Which of the crystals of three elements has the wanted volume per atom

Among 11 crystals of three elements, we search for a volume per atom of 16.147 Å³, with a tolerance of 0.700 Å³. The volume per atom is calculated for one candidate after another, with PBE in the unnamed code. Below is the known mean atomic mass for each candidate.

| candidate | structure | mean atomic mass (u) |
|---|---|---|
| SrSnS3 | cubic perovskite | 60.5 |
| CaPb2F6 | Immm | 63.2 |
| BaCd3Se4 | I4/mmm | 98.8 |
| Sn2TeS | P6_3/mmc | 99.3 |
| ZrTi3C4 | Pm-3m | 35.4 |
| Ge2SbO3 | P6/mmm | 52.5 |
| Zr3Ti2C5 | I4/mmm | 42.9 |
| MgCd3O4 | Pm-3m | 53.2 |
| Ge3SnTe4 | P4/mmm | 105.9 |
| Mg2Cd3Te5 | R3m | 102.4 |
| Ga2GeO2 | P6/mmm | 48.8 |

I used a trend from earlier results for crystals of three elements. In these, a higher mean atomic mass mostly comes with a larger volume per atom.

First we calculate BaCd3Se4. It gives 25.169 Å³.

The result is above the target. The next candidate should have a lower mean atomic mass. We choose CaPb2F6, at 63.2 u. It gives 16.626 Å³.

This is within the tolerance. So this crystal is the one, found after two runs.